Which biaxial strain in the (010) plane brings the band gap of BaSrTi2O6 (Imm2) to 2.289 eV, within 0.020 eV? Calculations with PBE in VASP can answer this. Calculations can only be run at the following settings: 0, +1.2, +2.4 and +3.6 %.

At 0 %, the calculation gives 2.168 eV.
Since the starting point was an extreme setting and the result was too low, the search can only move in one direction. The next candidate is +2.4 %, and it yields 2.435 eV.
Linearly, the target would be reached at about +1.1 %. The nearest setting available is +1.2 %, and it yields 2.301 eV.
This lies within the tolerance, so the search ends here.